Among 9 crystals of space group P-1, one with a density of 4.7 g/cm³ (tolerance 0.2 g/cm³) is sought. Each candidate is calculated separately, PBEsol in Quantum ESPRESSO 7.5. The mean atomic mass is already known for every candidate:

\begin{tabular}{lr}
\hline
candidate & mean atomic mass (u) \\
\hline
ScV2GaO8 & 28.71 \\
TiTaNbVSe8 & 83.70 \\
Ba3Ge2B6O16 & 32.52 \\
WMo3 & 117.92 \\
Na4TiO4 & 22.65 \\
Na4SiO4 & 20.45 \\
Ba2LaRuO6 & 61.06 \\
Zn2PHS5 & 35.89 \\
HfSi2GeO8 & 36.27 \\
\hline
\end{tabular}

The choice of candidates follows a trend seen earlier for crystals of space group P-1. Those with a higher mean atomic mass mostly have a higher density.

First candidate: Na4TiO4, density 2.7 g/cm³. Below target. Next is HfSi2GeO8, with a higher mean atomic mass of 36.27 u: 6.5 g/cm³. A linear estimate puts the target at a mean atomic mass of about 29.82 u. ScV2GaO8 comes nearest with 28.71 u and yields 4.7 g/cm³. This crystal is the one that was looked for, and the search ends.